**Which of the films that contain scandium reaches the wanted surface energy**

The aim is to find, among 9 films that contain scandium, one with a surface energy of 1.245 J/m², within 0.040 J/m². Candidates are calculated one after another with r2SCAN in VASP 6.6.1. The mean nearest-neighbour distance of each candidate is known from earlier calculations:

```json
[
  {"candidate": "Sc2O3(0001)", "crystal structure": "R-3c", "film": "4.8 Å", "mean nearest-neighbour distance (Å)": 1.9558},
  {"candidate": "YSc2AlInN5(010)", "crystal structure": "Imm2", "film": "9.2 Å", "mean nearest-neighbour distance (Å)": 2.1829},
  {"candidate": "Sc3InN4(100)", "crystal structure": "I4/mmm", "film": "4.5 Å", "mean nearest-neighbour distance (Å)": 2.1702},
  {"candidate": "YScInN3(010)", "crystal structure": "Imm2", "film": "9.4 Å", "mean nearest-neighbour distance (Å)": 2.2768},
  {"candidate": "Sc4AlN5(010)", "crystal structure": "Immm", "film": "8.9 Å", "mean nearest-neighbour distance (Å)": 2.1497},
  {"candidate": "ScAl2InN4(11-20)", "crystal structure": "P3m1", "film": "6.6 Å", "mean nearest-neighbour distance (Å)": 1.8916},
  {"candidate": "ScAl3N4(11-20)", "crystal structure": "P3m1", "film": "4.8 Å", "mean nearest-neighbour distance (Å)": 1.8562},
  {"candidate": "Sc2Al(10-10)", "crystal structure": "P6_3/mmc", "film": "4.2 Å", "mean nearest-neighbour distance (Å)": 2.8493},
  {"candidate": "ScGaN2(10-10)", "crystal structure": "R-3m", "film": "4.5 Å", "mean nearest-neighbour distance (Å)": 1.9329}
]
```

Previous results for films that contain scandium suggest a link: a larger mean nearest-neighbour distance mostly comes with a lower surface energy. The choice of candidates follows this.

1. The first calculation, for ScAl3N4(11-20), gives 2.051 J/m².
2. The value lies above the target, so the next candidate needs a larger mean nearest-neighbour distance. YSc2AlInN5(010), with 2.1829 Å, gives 1.014 J/m².
3. A straight line through the last two results puts the target at a mean nearest-neighbour distance of about 2.1101 Å. Of the remaining candidates, Sc4AlN5(010) comes nearest, with 2.1497 Å, and gives 1.240 J/m².

This is the crystal the search was aiming for.